**Finding the pressure that gives K3NaCu4Mo4N8 (I-4m2) a chosen change in volume per atom**

The question is at which pressure the change in volume per atom of K3NaCu4Mo4N8 (I-4m2) reaches −6.02 %. A tolerance of 0.30 % is allowed. Calculations with PBE in VASP 6.6.1 answer it. The search is limited to the settings 1.5, 3, 4.5 and 6 GPa.

The first run is at 3 GPa. It gives −4.36 %. This is too high. One run does not show which way to go. A second run at 6 GPa gives −7.82 %.

Draw a straight line through the last two points. It meets the target near 4.4 GPa. At 4.5 GPa, the closest setting, we get −6.18 %. The result is close enough to −6.02 %. No further run is needed.